**Matching a target electron affinity within a set of films with (11-20) faces**

Objective: one of 11 films with (11-20) faces with an electron affinity of 3.707 eV, to within 0.030 eV. Method: rev-vdW-DF2 in CP2K 2026.2, one candidate per run. Crystal structures were relaxed beforehand with PBEsol.

For each candidate, the band gap is available from earlier calculations and is given in the table below.

```
candidate          crystal structure    film  band gap (eV)
Al2AsP(11-20)                    R3m   7.9 Å            1.3
NaTaO3(11-20)                    R3c  11.0 Å            3.1
CdHgTeSe(11-20)                  R3m   6.7 Å            0.9
Al2GaAs2P(11-20)                P3m1   4.0 Å            1.9
Cd2SeS(11-20)                    R3m   8.4 Å            1.5
Ga3AlN4(11-20)                  P3m1   6.3 Å            2.0
In5As2P3(11-20)                  R3m   8.4 Å            1.1
Zn3Hg2S5(11-20)                  R3m   7.8 Å            1.5
Al2SbAs(11-20)                  P3m1   8.4 Å            1.3
Al3InSb3As(11-20)                R3m   8.7 Å            0.5
Zn3CdHgS5(11-20)                 R3m   3.9 Å            2.2
```

Candidates are ordered using a trend found earlier for films with (11-20) faces, in which a larger band gap mostly goes with a smaller electron affinity.

Starting with Cd2SeS(11-20), the electron affinity is 4.464 eV. This is above the target, so the next candidate has a larger band gap: NaTaO3(11-20), with a band gap of 3.1 eV. It gives 3.724 eV. This is the crystal that was sought, and the search ends.